## Pressure required for a chosen lattice parameter c in AlB2N3 (Cmcm)

Target: a lattice parameter c of 6.25 Å for AlB2N3 (Cmcm), to within 0.04 Å, by varying the pressure. Calculations were done with rev-vdW-DF2 in VASP 6.6.1. Calculations can only be run at the following settings: 0, 2, 4 and 8 GPa.

A first calculation at 0 GPa yields 6.53 Å. At this stage the value is too high. Given that pressure usually shortens the lattice parameters, the next setting is 4 GPa, at 6.04 Å.

Linearly, the target should lie near 2.3 GPa. The closest setting available is 2 GPa, and it gives 6.23 Å. That meets the tolerance, and the search finishes after three runs.